**Finding the pressure that gives Lu2Si2O7 (C2/m) the wanted mean nearest-neighbour distance**

Goal: the pressure that brings the mean nearest-neighbour distance of Lu2Si2O7 (C2/m) to 1.7304 Å, within 0.0020 Å. Each run is a calculation with PBEsol in SIESTA. For reference, the settings that can be run are 0, 4, 8, 12 and 16 GPa. Values in between cannot be computed directly.

The run at 0 GPa comes out at 1.7416 Å. So far the result is too high. It is known that pressure usually brings the atoms closer together. That points to 4 GPa as the next setting, and it gives 1.7311 Å. The result is within the tolerance, so no further runs are needed. The search took two runs in total.